### Tuning the share of Te replaced by Se to reach a chosen longitudinal speed of sound for CaTe (rock salt)

Using PBEsol in GPAW, we searched for the share of Te replaced by Se at which the longitudinal speed of sound of CaTe (rock salt) equalled 4.5 km/s within 0.1 km/s. Calculations were limited to the settings 0, 50, 75 and 100 %.

We began at 100 % and obtained 5.0 km/s.

With the first run at the end of the available range and its result too high, every remaining candidate lay on one side. We took 50 % next and obtained 4.5 km/s.

With the result inside the tolerance around the target of 4.5 km/s, the search finished after two runs.